## Screening mean nearest-neighbour distances of crystals of three elements

The aim is a mean nearest-neighbour distance of 1.94 Å, within 0.04 Å, among 12 crystals of three elements. Each candidate gets its own PET-MAD-S 1.6 calculation in UPET. The mean atomic mass of each candidate is already known and is listed below.

| candidate | structure | mean atomic mass (u) |
|---|---|---|
| Si7Ge2Sn7 | P3m1 | 73.3 |
| ZrWC2 | Pmm2 | 74.8 |
| SiGe2Sb4 | P2_1/m | 94.3 |
| CdSn2As2 | R-3m | 99.9 |
| WSn2O5 | C2/m | 62.7 |
| SnPbTe2 | P4/mmm | 145.3 |
| NaAgCl2 | P4/mmm | 50.4 |
| MgMoN2 | P6_3/mmc | 37.1 |
| Ti2Si3C5 | R3m | 24.0 |
| In2SbAs | R3m | 106.6 |
| TiTaCu2 | Heusler | 89.0 |
| CaLa2S4 | I-42d | 63.7 |

Previous data on crystals of three elements link a higher mean atomic mass to a larger mean nearest-neighbour distance in most cases, and that steers which candidate comes next.

1. Starting with CaLa2S4, the result is 2.87 Å.
2. Too high. Next is Ti2Si3C5, which has a lower mean atomic mass (24.0 u), giving 1.91 Å.

This is the crystal we were looking for, so the search stops here.